The task was to find the pressure that brought the volume per atom of MgGeO3 (R-3) to 9.43 Å³, within 0.03 Å³. Each run was a PBEsol calculation done in ABINIT. We restricted ourselves to 0, 4, 8 and 12 GPa, because no calculations could be carried out at any other setting.

We started at 4 GPa and got 9.62 Å³. At this point the value was too high. We knew that pressure lowers the volume per atom, so we chose 12 GPa as the next setting, on the side that this pointed to. It gave 9.25 Å³. We drew a straight line through the last two results. It crossed the target at about 8.1 GPa, so we ran the nearest available setting, 8 GPa, and got 9.43 Å³. That result fell within the tolerance of the target, and we ended the search after three runs.

The following table summarizes each run described above, from the first to the last.

| pressure (GPa) | volume per atom (Å³) |
|---|---|
| 4 | 9.62 |
| 12 | 9.25 |
| 8 | 9.43 |